The question was at which thickness of a hydrogen-capped film with (110) faces the band gap of SiGe (zinc blende) reached 1.768 eV, within 0.060 eV. I answered it with calculations using r2SCAN+rVV10 in VASP. I used structures that had been relaxed beforehand with PBEsol. I was limited to runs at 3.9, 5.9, 7.8 and 9.8 Å, so no intermediate settings were tried.

I started at 9.8 Å, which gave 1.275 eV.

The result from the first run, made at an end setting, was too low. Because no setting existed past that end, the search could only continue in one direction, and 5.9 Å gave 1.748 eV. That matched the target of 1.768 eV within the tolerance, so I stopped.